This memo sets out a search among 10 crystals that contain carbon for an elastic constant C13 of 98 GPa within 4 GPa, calculating one candidate at a time with PET-OMAD-S in UPET.

The formation energy of each candidate is known from earlier calculations and is listed below.

```
candidate            formation energy (eV/atom)
Si3Sn2C (I-4m2)                           0.501
RbTi2PC (P4mm)                           −0.420
Ti8VAlC3N3 (P3m1)                        −1.162
Ta5NbC3 (P31m)                           −0.635
TiTaVC3 (I4mm)                           −0.725
TaV2RuCN3 (P3m1)                         −0.638
Si3Ge3PbC (P3m1)                          0.317
Zr3Hf3Al6C10 (P3m1)                      −0.613
TiVCN (P4/mmm)                           −1.127
Nb2VCN2 (I4mm)                           −0.969
```

Earlier results for crystals that contain carbon show that those with a higher formation energy mostly have a lower elastic constant C13. This guides the choice of candidates.

The first candidate is RbTi2PC, with an elastic constant C13 of 22 GPa. This is below the target, so a crystal with a lower formation energy was chosen next: Ti8VAlC3N3, whose formation energy is −1.162 eV/atom. It gives 102 GPa. This crystal fits the target, and the search stops here.